The aim is to determine the strain along [110] under uniaxial stress for which ZrTiPb2O6 (P4mm) attains a minimum direct gap of 2.595 eV, within a tolerance of 0.002 eV. The calculations are carried out in SIESTA with LDA+U. The calculations start from structures that had already been relaxed at the PBEsol level. Calculations are available only at the following settings: -0.5, 0, +0.5 and +1 %.

The first run, at -0.5 %, gives 2.598 eV. At the extreme setting used first, the value was too high. This leaves only the settings on one side to be tried. The run at 0 % gives 2.590 eV. The search ends without a setting that satisfies the tolerance. The results for -0.5 % and 0 %, which are adjacent among the available settings, bracket the target of 2.595 eV, yet both fall outside the tolerance. The nearest result is 2.598 eV, at -0.5 %. A straight line between the two points meets the target at approximately -0.31 %.